I want the share of Zn replaced by Y at which ZnO (rock salt) has a distance to the site's neighbours of 2.2293 Å, to within 0.0050 Å. The runs are r2SCAN calculations in the unnamed code. The settings available to me are 0, 3.7, 6.25 and 12.5 %, and no others.

I start at 0 %, which gives 2.1338 Å. With the first run at an end of the range and its value too low, only settings on one side remain. I tried 6.25 % and got 2.2419 Å. With the target between the values at 0 % and 6.25 %, I pick 3.7 % between them. It gives 2.2300 Å. The result matches the target of 2.2293 Å closely enough, so I end the search.

I list the runs above again in the table, in the order in which they were made.

```
share replaced (%)  mean distance to neighbours (Å)
0                                            2.1338
6.25                                         2.2419
3.7                                          2.2300
```